Searching crystals of space group P3m1 for a wanted transverse speed of sound

Here we have 11 crystals of space group P3m1, and we look for one with a transverse speed of sound of 2.003 km/s, within 0.080 km/s. The transverse speed of sound is calculated for one candidate at a time with PBEsol in the unnamed code. The table below lists the volume per atom for each candidate, taken from earlier calculations.

```json
[
  {"candidate": "GeSn2C", "volume per atom (Å³)": 21.71},
  {"candidate": "TaWMoAs3", "volume per atom (Å³)": 16.23},
  {"candidate": "RbGaSbH", "volume per atom (Å³)": 25.62},
  {"candidate": "TaMoCO", "volume per atom (Å³)": 10.70},
  {"candidate": "CoNi2W2Si4", "volume per atom (Å³)": 13.80},
  {"candidate": "BeCd5Te4Se2", "volume per atom (Å³)": 30.05},
  {"candidate": "ScAgS2", "volume per atom (Å³)": 20.05},
  {"candidate": "AlCuIr", "volume per atom (Å³)": 13.39},
  {"candidate": "In6As5P", "volume per atom (Å³)": 27.73},
  {"candidate": "TiTaCN", "volume per atom (Å³)": 10.20},
  {"candidate": "HfTi3Al2C2", "volume per atom (Å³)": 14.32}
]
```

We can use a trend seen in earlier results for crystals of space group P3m1. Those with a larger volume per atom mostly have a lower transverse speed of sound, which tells us where to look.

1. We start with TaWMoAs3. Its transverse speed of sound comes out as 3.103 km/s.
2. Too high. So we look for a larger volume per atom and choose RbGaSbH, at 25.62 Å³. Its result is 1.962 km/s.

This is the one we were after, with the target of 2.003 km/s met, and the search ends after two runs.